GaAlN2 (P3m1), band gap. Want 3.9 eV, within 0.1 eV. Will scan share of Ga replaced by B. r2SCAN calculations in VASP 6.6.1. Settings are limited to 0, 33.3, 66.7 and 100 %. Other values cannot be run.

At 100 % the value is 4.9 eV.

The value from the first run was too high. That run was already at an end of the available settings. So the search moves to the one side left. Next is 66.7 %, with 4.5 eV.

Good direction. Not enough. Tried 33.3 %: 3.9 eV.

The result is within the tolerance. The search is finished after three runs.